Calculations with PBE in GPAW are used to find a share of Ge replaced by Hf for Ge3N4 (Fd-3m). At that setting, the mean nearest-neighbour distance should equal 1.945 Å within 0.009 Å. The choice of setting is limited. A run can be made at 0, 33.3, 66.7, 83.3 and 100 % only.

A first calculation at 83.3 % yields 2.101 Å. The value is too high, but one run gives no direction. A further run at 66.7 % is needed. It yields 2.056 Å. A straight line through the last two runs reaches the target at about 26 %. The nearest available setting is 33.3 %. It gives 2.050 Å. The direction was correct, yet the target was not reached. We continue to 0 %. The result is 1.948 Å. This is within the tolerance. No further run is needed.

The following table summarises the runs. The order is that in which they were carried out.

| share replaced (%) | mean nearest-neighbour distance (Å) |
|---|---|
| 83.3 | 2.101 |
| 66.7 | 2.056 |
| 33.3 | 2.050 |
| 0 | 1.948 |